At what biaxial strain in the (001) plane does the density of NbW2 (I4/mmm) come to 15.10 g/cm³, within 0.03 g/cm³? Calculations with PBE in CP2K answer this. The available settings are limited to -1.6, -0.8, 0, +0.8 and +1.6 %.

Our first try is at 0 %, which gives 15.26 g/cm³. Our current value is too high, and stretching a crystal usually lowers its density. The search therefore moves to +0.8 %, which gives 15.12 g/cm³. That is within the tolerance, so the search ends here.